**Matching a target band gap within a set of crystals that contain oxygen**

Out of 13 crystals that contain oxygen, which one has a band gap of 5.574 eV, to within 0.200 eV? I calculated the candidates one by one with r2SCAN in Quantum ESPRESSO. The atomic positions and cell shapes were taken from a prior PBE+D3(BJ) relaxation. The table below lists the mean atomic mass of each candidate, which is known in advance.

<table>
<tr><th>candidate</th><th>structure</th><th>mean atomic mass (u)</th></tr>
<tr><td>PtO2</td><td>CdI2 type</td><td>75.7</td></tr>
<tr><td>MgZrO3</td><td>P4mm</td><td>32.7</td></tr>
<tr><td>HgO</td><td>Pnma</td><td>108.3</td></tr>
<tr><td>HgO</td><td>P3_221</td><td>108.3</td></tr>
<tr><td>ZnO</td><td>P4_2/mnm</td><td>40.7</td></tr>
<tr><td>PtO2</td><td>P6_3mc</td><td>75.7</td></tr>
<tr><td>HgO</td><td>Imm2</td><td>108.3</td></tr>
<tr><td>H2O</td><td>C222_1</td><td>6.0</td></tr>
<tr><td>ZnO</td><td>wurtzite</td><td>40.7</td></tr>
<tr><td>ZnO</td><td>P6_3/mmc</td><td>40.7</td></tr>
<tr><td>CrO3</td><td>Ama2</td><td>25.0</td></tr>
<tr><td>LiHO</td><td>R3m</td><td>8.0</td></tr>
<tr><td>ZnO</td><td>zinc blende</td><td>40.7</td></tr>
</table>

Earlier results for crystals that contain oxygen suggest that a higher mean atomic mass usually goes with a smaller band gap, and we use that to guide the choice.

I started with ZnO (wurtzite), whose band gap comes out as 1.237 eV.

That falls short, so the next candidate is LiHO, with a lower mean atomic mass of 8.0 u. Its result is 5.537 eV.

This crystal matches the target within tolerance, which ends the search.